For In4Se3S3 (R32), I want the biaxial strain in the (10-10) plane that puts the volume per atom at 24.31 Å³, within 0.04 Å³. The runs use PBE in VASP. The available settings are -3.6, -2.4, -1.2 and 0 %, and I have no runs between them.

My first run is at -3.6 % and yields 24.09 Å³. The last result was too low. Since stretching a crystal usually gives it more volume, the target lies toward -1.2 %, and that run gave 24.55 Å³.

A linear estimate from the last two runs puts the target near -2.5 %, so I run at -2.4 %, the closest available setting. It gives 24.30 Å³. The target is met at -2.4 %, with 24.30 Å³, after three runs.